Setting the volume per atom of ZrTiS4 (P-3m1) by biaxial strain in the (0001) plane

At which biaxial strain in the (0001) plane does the volume per atom of ZrTiS4 (P-3m1) reach 20.79 Å³, within 0.06 Å³? Calculations with CHGNet 0.3.0+D3(BJ) in the chgnet package are used to find out. For this, the options are -2.4, -1.2, 0, +1.2 and +2.4 %, with nothing outside that list.

We start at 0 %, which gives 20.48 Å³.

The current value is too low. It is known that stretching a crystal usually gives it more volume, so +1.2 % is the sensible next setting. It gives 20.75 Å³.

That falls within tolerance, which finishes the search in two runs.